Worked exercise: using LDA in VASP 6.6.1, determine the volume per atom for which the pressure of MgRh (CsCl type) equals -4.6 GPa to within 0.7 GPa. Only the settings 13.991, 14.289, 14.586, 14.884, 15.182, 15.479 and 15.777 Å³ can be computed. Intermediate values are not available.

Starting at 14.289 Å³, the result is -1.6 GPa.

It is known that a smaller volume means a higher pressure. With the present result too high, that points us towards 14.586 Å³, and the calculation there gives -4.3 GPa.

We are within the tolerance, so the search is complete.